**Search over share of C replaced by Si for the density of CN (Pnnm)**

The share of C replaced by Si at which CN (Pnnm) has a density of 3.322 g/cm³ (tolerance 0.040 g/cm³) is determined from a series of r2SCAN calculations with the unnamed code. Calculations are available only at 0, 25, 50, 75 and 100 %.

An initial calculation at 50 % gives 3.165 g/cm³. Below target, direction unknown. A second run at 100 % gives 2.803 g/cm³. The straight line through the previous two results meets the target at roughly 28 %, so the next run is at 25 %, the closest setting available. It gives 3.348 g/cm³. This is within the tolerance of the target, and the search ends.